The question here is which pressure gives LuMn4Al8 (I4/mmm) a volume per atom of 13.967 Å³, to within 0.040 Å³. Calculations with PBE, run in CP2K, are used to answer it. The possible settings for a run are limited to 0, 2, 4 and 8 GPa, so the answer has to be found among these values.

We begin at 0 GPa, which yields 14.367 Å³. The value so far is too high. Since pressure lowers the volume per atom, the next run moves to 4 GPa, which gives 13.977 Å³. The result lies close enough to the target of 13.967 Å³, and the search stops after two runs.